The question is at which pressure the lattice parameter a of CaTi2PbO6 (P4/mmm) reaches 3.889 Å, within 0.005 Å. I answered it with CHGNet 0.3.0 calculations in the chgnet package. For this one, runs can be done at 0, 2, 4 and 8 GPa and nowhere in between.

The first run, at 0 GPa, gives 3.929 Å. The value so far is too high. Since pressure usually shortens the lattice parameters, the next setting to try is 2 GPa, and that gives 3.914 Å. Fitting a straight line to the last two runs suggests 5.3 GPa. The closest setting on offer is 4 GPa, and the result is 3.900 Å. The direction was right, but the change was too small. Going further, to 8 GPa, gives 3.876 Å. No setting hits the target. The neighbouring settings 4 GPa and 8 GPa give results on either side of 3.889 Å, but neither is within the tolerance. The closer one is 4 GPa, with 3.900 Å. A straight line between the two results reaches 3.889 Å at about 5.8 GPa.

The table below lists every run from above in the order it was carried out.

```
pressure (GPa)	a (Å)
0	3.929
2	3.914
4	3.900
8	3.876
```